### Screening of crystals that contain zinc for a chosen value of the Debye temperature

I ask which of 15 crystals that contain zinc has a Debye temperature of 200.8 K, within 1.0 K, and calculate the Debye temperature one candidate at a time with bond-order in LAMMPS. Each candidate's mean atomic mass is known in advance, as listed in the following table.

```
candidate    structure  mean atomic mass (u)
ZnCd7Te8          P3m1                 117.1
ZnCd4Te5          Imm2                 115.3
ZnCdTe2           P3m1                 108.2
ZnCd2Te3        Cmc2_1                 112.2
ZnCdTe2          P-4m2                 108.2
Zn5CdTe6          P31m                 100.4
ZnCd2Te3            Cm                 112.2
Zn4CdTe5           R3m                 101.2
Zn2CdTe3        C222_1                 104.3
ZnCdTe2          I-42d                 108.2
ZnCdTe2            R3m                 108.2
ZnCd3Te4         P-43m                 114.1
ZnTe       zinc blende                  96.5
ZnTe          wurtzite                  96.5
Zn3CdTe4         P-43m                 102.4
```

Earlier results for crystals that contain zinc show that those with a higher mean atomic mass mostly have a lower Debye temperature. I use this trend to guide the choice of the next candidate.

1. The first candidate is ZnCdTe2 (R3m), for which I obtain 191.4 K.
2. The result falls short of the target. I therefore choose Zn3CdTe4, whose mean atomic mass is lower at 102.4 u, and obtain 200.1 K.

I therefore take this crystal as the one I was looking for, since its result meets the target within the tolerance. In total I made two runs.